Objective: the biaxial strain in the (11-20) plane at which CdSnO3 (R32) has a volume per atom of 13.811 Å³, to within 0.030 Å³. Method: PBE as implemented in VASP. Calculations are available only at the following settings: 0, +1, +2 and +3 %.

The first setting, 0 %, yields 13.492 Å³. The current value is too low. Since stretching a crystal usually gives it more volume, the next run uses +2 % and gives 13.756 Å³. The last step moved toward the target but not far enough. The next run, at +3 %, gives 13.881 Å³. No available setting reproduces 13.811 Å³ within the tolerance. The results for +2 % and +3 %, which are neighbours, lie on either side of it. Of the two, +2 % is closer, at 13.756 Å³. A linear estimate between them gives about +2.4 %.